This entry records a search for the thickness of a film with (10-10) faces that brings the minimum direct gap of GaAs (wurtzite) to 0.75 eV, with a tolerance of 0.05 eV. Each run uses PBEsol in Quantum ESPRESSO. Runs can be carried out at 3.5, 6.9, 10.4 and 13.8 Å, and nowhere in between.

The search begins at 6.9 Å, which gives 1.11 eV. As the result is too high and the direction is not yet known, a further run is made at 13.8 Å. This gives 0.78 eV. That is close enough to the target of 0.75 eV, and the search stops after two runs.